For WMoSe2S2 (P3m1), the effective hole mass depends on the biaxial strain in the (0001) plane. The search seeks an effective hole mass of 0.737 mₑ, within 0.005 mₑ. The calculations use PySCF with LDA. All structures were first relaxed with PBE+D3(BJ). The values were then calculated on these structures. Calculations are available only at -1, -0.5, 0, +0.5 and +1 %.

The first run is made at +1 %. The result is 0.672 mₑ.

A result that is too low at an extreme setting leaves settings on one side only. The search therefore continued with +0.5 %. This run gave 0.692 mₑ.

A straight line through the last two runs reaches the target at about -0.63 %. The nearest available setting is -0.5 %. It gives 0.737 mₑ.

This is within the tolerance, and the search ended.